Calculations at the PBEsol level in VASP are used here to find, one by one, which of 10 crystals that contain aluminium has a transverse speed of sound of 3.255 km/s, within 0.080 km/s.

Each candidate comes with a known mean atomic mass, listed here.

```
candidate            mean atomic mass (u)
Al2PN (Cm)                           24.7
NbAlMoC (P-6m2)                      57.0
AlGaS3 (Cc)                          38.6
Al5As4P (I-4m2)                      46.6
ScAl3Ir4 (Im-3m)                    111.8
Al3Pt2 (P-3m1)                       94.2
Al2Ga2B3As7 (I-4m2)                  53.6
ScAlGaN3 (I4mm)                      30.6
AlPt5P (P4/mmm)                     147.6
Al4Rh3Ir (Im-3m)                     76.1
```

For crystals that contain aluminium, earlier results indicate that transverse speed of sound mostly falls where mean atomic mass is higher. The search uses this to pick candidates. The first candidate is AlPt5P, with a transverse speed of sound of 2.269 km/s. The value lies below the target. A candidate with a lower mean atomic mass is needed. ScAl3Ir4, at 111.8 u, gives 2.942 km/s. Joining the last two results by a straight line gives a mean atomic mass of about 95.2 u. Al3Pt2, with 94.2 u, is nearest among those left and yields 2.886 km/s. That is further from the target than before, so the mean atomic mass of Al3Pt2 did not predict it well. The search continues. Since the result is too low, Al4Rh3Ir is chosen next for its lower mean atomic mass of 76.1 u, and it gives 3.296 km/s. Being within the tolerance, this crystal concludes the search.